Here are 12 crystals of space group I4/m. We want one whose bulk modulus comes to 129.21 GPa, within 7.00 GPa. Candidates are calculated one after another with SevenNet-0 in SevenNet 0.13.0.

Earlier calculations already give the formation energy of each candidate. The table below lists them.

| candidate | formation energy (eV/atom) |
|---|---|
| Na4PtO4 | -1.193 |
| Na4TaO4 | -1.820 |
| CrNi4 | -0.070 |
| FeNi2Pt12 | -0.031 |
| Zr4HfS10 | -1.388 |
| Sr2LiRuO6 | -1.915 |
| Sr2CuTeO6 | -1.838 |
| TaPt4 | -0.605 |
| Zr4HfSe10 | -1.176 |
| Cd4HgO5 | -0.871 |
| Ni2Pt12Ru | -0.001 |
| TaAg4 | 0.318 |

Earlier results for crystals of space group I4/m show a pattern. Those with a higher formation energy mostly have a higher bulk modulus. That helps steer the search.

We start with Na4TaO4. The calculation gives 40.68 GPa.

This is below the target. A candidate with a higher formation energy should help, and TaPt4 has one, at -0.605 eV/atom. Its result is 246.76 GPa.

A linear estimate from the last two results points to a formation energy near -1.298 eV/atom. The closest remaining candidate is Zr4HfS10, with -1.388 eV/atom. Its result is 128.55 GPa.

That makes this crystal the answer. It took three runs to find it.